Which of 9 crystals of three elements has an effective electron mass of 0.33 mₑ, within 0.08 mₑ? We calculate the effective electron mass for one candidate at a time, with r2SCAN+D3(BJ) in the unnamed code. The atomic positions and cells had been relaxed with PBE+D3(BJ) before these runs. Earlier calculations give the band gap of each candidate. The table below lists them.

| candidate | band gap (eV) |
|---|---|
| Sc2I3Br3 (R3) | 2.388 |
| Sc2H3Br3 (R32) | 2.241 |
| In2TeSe (R3m) | 0.421 |
| BiSbS3 (C2/m) | 0.439 |
| Sn5Se3S7 (P3m1) | 0.728 |
| Sc2Br3F3 (R3) | 3.427 |
| GaIn3Se4 (P3m1) | 0.672 |
| AuBiCl4 (Cmmm) | 1.164 |
| AuBiBr4 (Cmmm) | 0.775 |

Earlier results for crystals of three elements show a pattern. Those with a larger band gap mostly have a larger effective electron mass. We use this to choose the next candidate.

1. We start with In2TeSe. The result is 0.08 mₑ.
2. Too low. We need a larger band gap, so we take GaIn3Se4 (0.672 eV). It gives 0.11 mₑ.
3. A linear estimate through the two most recent results gives a band gap of about 2.513 eV. Of the candidates still available, Sc2I3Br3 lies nearest at 2.388 eV, and its result is 2.13 mₑ.
4. Linear estimate puts the band gap at about 0.859 eV, so AuBiBr4 (0.775 eV) is next. It gives 0.32 mₑ.

With this crystal the search is complete.